For GePbB2O6 (R-3), the biaxial strain in the (0001) plane is adjusted until the calculated band gap lies within 0.040 eV of 2.961 eV. All runs use PBE in CP2K 2026.2. Only the settings -3, -1.5, 0, +1.5 and +3 % can be computed.

The search begins at 0 %, where the value obtained is 3.361 eV. Result above target, direction unknown. Second run at +1.5 %: 3.181 eV. Assuming a straight line through the last two results, the target lies near +3.3 %. The run is made at the closest available setting, +3 %, and gives 2.971 eV. At +3 %, with 2.971 eV, the target of 2.961 eV is met after three runs.